At which thickness of a film with (11-20) faces does AgHF2 (R-3m) attain a band gap of 2.51 eV, within 0.04 eV? The question was addressed by a series of PBEsol calculations in Quantum ESPRESSO. Only the settings 3.7, 5.6, 7.4 and 9.3 Å can be used for the runs.

Starting at 9.3 Å gave 1.73 eV. A value that was too low was obtained with the first run, which used an extreme setting. Settings on one side only are left to be tried. 7.4 Å was run next and yielded 1.85 eV. The step was too small. A run further along, at 3.7 Å, resulted in 2.51 eV. The target of 2.51 eV is thereby met within the tolerance, and the search was stopped.